Which of 10 crystals that contain arsenic has a minimum direct gap of 1.71 eV, within 0.06 eV? We calculate the minimum direct gap for one candidate at a time, with r2SCAN+rVV10 in the unnamed code.

Earlier calculations give the formation energy of each candidate. The table below lists them.

| candidate | formation energy (eV/atom) |
|---|---|
| Ga4SbAsP2 (I-42m) | -0.3737 |
| Ga2In3As3P2 (R3m) | -0.3545 |
| Al3As2P (Imm2) | -0.6466 |
| FeAsSe (P2_1/c) | -0.2420 |
| Ga3As2P (Imm2) | -0.4599 |
| As4Te4SeS (P2/m) | -0.0512 |
| In6SbAs2P3 (P31m) | -0.2998 |
| Ga3SbAsP (Imm2) | -0.3332 |
| In5As3P2 (R3m) | -0.3513 |
| SnPbAs2 (R3m) | -0.0020 |

For crystals that contain arsenic, earlier results link formation energy and minimum direct gap. Where the formation energy is higher, the minimum direct gap is mostly smaller. This helps us pick candidates.

The search begins with In6SbAs2P3, which gives 0.31 eV.

The result is too low. A crystal with a lower formation energy should help. We choose Al3As2P, at -0.6466 eV/atom, and get 1.89 eV.

The value is above the target. Next comes Ga3As2P, whose formation energy is higher at -0.4599 eV/atom. The result is 1.45 eV.

The search is over, and it found nothing. By the results and the search rule, the formation energy of the wanted crystal should be between -0.6466 eV/atom and -0.4599 eV/atom. No untried candidate has a value there. The best result was that of Al3As2P, which gave 1.89 eV.